The aim is to find, among 13 crystals that contain molybdenum, one with a bulk modulus of 341.63 GPa within 8.00 GPa. Candidates are calculated one at a time with PBEsol in the unnamed plane-wave code.

The formation energy of every candidate is known from previous calculations and is tabulated as follows.

```
candidate  structure  formation energy (eV/atom)
Ti3MoSi4        Pmm2                      -0.513
TiMo3CN3        P3m1                      -0.779
NbMo3CN3        P3m1                      -0.681
Ti3MoGe2       P-3m1                      -0.558
Nb5MoN6        P-31m                      -1.097
Al4CuMo       I4/mmm                      -0.184
NbMo       CsCl type                      -0.129
Ti3Cu2Mo       P-3m1                      -0.099
ZrMo3CN3        P3m1                      -0.697
MoSiC2           R3m                       0.281
NbMo2N3       P6_322                      -0.804
NbMoN2         P-6m2                      -0.893
NbMoN2         P-31m                      -0.906
```

Earlier results for crystals that contain molybdenum show that those with a higher formation energy mostly have a lower bulk modulus. This guides the choice of candidates. Starting with NbMoN2 (P-6m2), the result is 356.34 GPa. Since the result is too high, TiMo3CN3 is chosen next for its higher formation energy of -0.779 eV/atom. The result is 353.37 GPa. A straight line through the last two results puts the target at a formation energy of about -0.328 eV/atom. Of the candidates left, Al4CuMo comes nearest (-0.184 eV/atom), and it gives 111.31 GPa. By a linear estimate from the last two results, the target corresponds to a formation energy of about -0.750 eV/atom. The nearest remaining candidate is ZrMo3CN3, at -0.697 eV/atom. It gives 334.85 GPa. With the target at 341.63 GPa, this result is close enough, and the search concludes with this crystal.